**Selecting from crystals of space group C2/m by Fermi velocity**

Calculations with r2SCAN in VASP are used to search 10 crystals of space group C2/m. The target is a Fermi velocity of 6.96 ×10⁵ m/s, with a tolerance of 0.40 ×10⁵ m/s. One candidate is calculated at a time.

For each candidate, the mean nearest-neighbour distance has already been calculated. We collect these values here.

| candidate | mean nearest-neighbour distance (Å) |
|---|---|
| InSb | 3.2243 |
| Hf2SiGe | 2.6955 |
| Ta2Cl | 2.6165 |
| AlGa | 2.7989 |
| TaNbRe2 | 2.7415 |
| NiCu | 2.4505 |
| InAg | 2.8504 |
| Cu3Pt | 2.5574 |
| TiMo | 2.6020 |
| Zr2SiGe | 2.7241 |

The choice is guided by a trend. For crystals of space group C2/m, those with a larger mean nearest-neighbour distance mostly show a higher Fermi velocity.

We begin with AlGa. The result is 13.40 ×10⁵ m/s. The value is too high. A smaller mean nearest-neighbour distance is called for, so NiCu comes next (2.4505 Å). The result is 2.43 ×10⁵ m/s. A straight line through the two latest results suggests a mean nearest-neighbour distance of about 2.5944 Å. Since TiMo lies nearest, at 2.6020 Å, it is calculated next. The value is 3.60 ×10⁵ m/s. The value is too low. A larger mean nearest-neighbour distance is called for, so TaNbRe2 comes next (2.7415 Å). The result is 6.56 ×10⁵ m/s. This crystal meets the requirement, and the search ends.